The thickness of a film with (010) faces needed for a target band gap in MgSiN2 (Pna2_1)

This search looks for the thickness of a film with (010) faces at which the band gap of MgSiN2 (Pna2_1) hits 2.63 eV to within 0.02 eV, using PBE as implemented in CP2K. Calculations can be done at 6.5, 9.7, 13 and 16.2 Å, and at no other setting.

At 13 Å the result is 2.98 eV.

That is too high, and a single run does not tell us which way to go, so we make a second run at 9.7 Å. It gives 2.90 eV.

The value moved toward the target but did not reach it, so we push on to 6.5 Å. The result is 2.64 eV.

That is within the tolerance, so the search ends here.

For reference, here are all the runs from this entry, in the order they were done.

```
thickness (Å),band gap (eV)
13,2.98
9.7,2.90
6.5,2.64
```